# Choosing the biaxial strain in the (0001) plane that gives RuMo (WC type) a target density of states near the Fermi level

The task in this exercise is to find the biaxial strain in the (0001) plane that brings the density of states near the Fermi level of RuMo (WC type) to 1.00 states/eV per atom, to within 0.01 states/eV per atom, using TPSS as implemented in Quantum ESPRESSO. Structural relaxation was not part of these runs: it had been done before with PBEsol. Calculations are available only at the following settings: -0.8, 0, +0.8 and +1.6 %.

To start, we try 0 %, which gives 0.88 states/eV per atom. This is too low. With one point we cannot tell which way to go, so a second run is made at +1.6 %. It gives 1.00 states/eV per atom. With this result inside the tolerance, the search ends after two runs.